For NaLiAl2O4 (C2/m), the task is to find the shear strain between [001] and [010] at which the mean nearest-neighbour distance comes to 1.980 Å, give or take 0.001 Å. The runs were done with PBEsol in VASP. Keep in mind that we can only run the calculations at 0, +1.2, +2.4 and +3.6 %, so the answer has to be one of those settings.

The first run, at 0 %, gives 1.988 Å.

Starting at an extreme setting has a useful consequence here: the value was too high, so every remaining candidate lies on the same side. The next run used +2.4 % and returned 1.980 Å. This is close enough to the target of 1.980 Å, and the search ends after two runs.